Biaxial strain in the (0001) plane as a control on the density of SiGe (wurtzite)

We ask at which biaxial strain in the (0001) plane the density of SiGe (wurtzite) reaches 3.722 g/cm³, within 0.020 g/cm³, and answer this with calculations using SCAN in VASP. Only the settings 0, +1.5, +3 and +4.5 % enter the calculations, so the answer must come from among them.

A first run at 0 % returns 3.965 g/cm³. The search now has a value that is too high. Because stretching a crystal usually lowers its density, it turns to +1.5 %, and this run produces 3.863 g/cm³. A straight line through the last two runs reaches the target at about +3.6 %. The nearest available setting is +3 %, and it gives 3.762 g/cm³. The direction is right, but the step falls short. At +4.5 %, further along, we obtain 3.665 g/cm³. The target of 3.722 g/cm³ falls between the results for +3 % and +4.5 %, and no setting lies between these two. Neither result is within the tolerance. The best available choice is +3 %, with 3.762 g/cm³, while a straight line between the two results reaches the target at about +3.6 %.